We searched for the thickness of a film with (100) faces at which AlAg8 (I4/mmm) had a mean nearest-neighbour distance of 2.803 Å, allowing a deviation of 0.001 Å. All runs used r2SCAN in the unnamed code. We restricted ourselves to 4.3, 8.5, 12.8 and 17.1 Å, because no calculations could be carried out at any other setting.

We started at 4.3 Å and got 2.793 Å. We had started at one end of the range, and the result there was already too low. Because no setting lay further out on that side, the search could only continue in the other direction. The next run used 12.8 Å and returned 2.815 Å. Between 4.3 Å and 12.8 Å the value had crossed the target. A run at 8.5 Å, between the two, gave 2.803 Å. This met the target of 2.803 Å within the tolerance, so we stopped.

The runs described so far are gathered in the following table, in the order in which they were done.

| thickness (Å) | mean nearest-neighbour distance (Å) |
|---|---|
| 4.3 | 2.793 |
| 12.8 | 2.815 |
| 8.5 | 2.803 |